We look for a crystal among 11 crystals that contain zirconium whose formation energy is -1.536 eV/atom, to within 0.100 eV/atom. Each candidate is calculated in turn, using PBE in the unnamed plane-wave code. For each candidate, the volume per atom is already available from earlier calculations. These values are collected in the following table.

| candidate | volume per atom (Å³) |
|---|---|
| ZrNbC2 (P4/mmm) | 12.09 |
| Zr2HfNbSi4 (Pmmm) | 17.46 |
| Zr3TiS8 (Amm2) | 20.20 |
| Zr3Hf2N5 (R-3m) | 11.98 |
| Zr2Pb2N3Cl3 (Pmm2) | 21.14 |
| SrZr2SnO6 (P4/mmm) | 14.52 |
| ZrHf2NbO8 (R3m) | 10.92 |
| ZrHfTiO6 (Imm2) | 10.55 |
| Zr2SiGeO8 (Imm2) | 10.97 |
| ZrTiO4 (P4/mmm) | 10.31 |
| LiZrS2 (R3m) | 18.26 |

Earlier results for crystals that contain zirconium show that those with a larger volume per atom mostly have a higher formation energy. This trend guides the choice of candidates.

1. The search begins with ZrHfTiO6, which gives a formation energy of -3.127 eV/atom.
2. Too low, so we move to a larger volume per atom. The candidate is LiZrS2, at 18.26 Å³. The calculation yields -1.531 eV/atom.

This matches the target of -1.536 eV/atom within the tolerance. It is the crystal that was sought.